Which of 12 crystals of three elements has a minimum direct gap of 2.4 eV, within 0.2 eV? The minimum direct gap is calculated with SCAN in VASP for one candidate at a time. The crystal structures were relaxed beforehand with PBE.

Candidates, with mean atomic mass as already known:

| candidate | structure | mean atomic mass (u) |
|---|---|---|
| Al4GaP5 | R3m | 33 |
| Zn4TeSe3 | P-43m | 78 |
| LiTaO3 | R-3 | 47 |
| BaCu2O2 | I4_1/amd | 59 |
| Si5P6O25 | R-3 | 20 |
| KAg3Se2 | C2/m | 87 |
| CsGeI3 | P2_1/m | 117 |
| YTaO4 | P2/c | 56 |
| ZnSnO3 | R3c | 46 |
| AlGa2As3 | Imm2 | 65 |
| Al3GaS6 | R3 | 34 |
| Sn4PbTe5 | I4/mmm | 132 |

Among crystals of three elements, a higher mean atomic mass mostly goes with a smaller minimum direct gap, according to earlier results. The search uses this. Candidate 1, ZnSnO3: minimum direct gap 1.5 eV. Below target. Al3GaS6, whose mean atomic mass is lower at 34 u, gives 2.5 eV. This crystal matches the target of 2.4 eV. The search ends after two runs.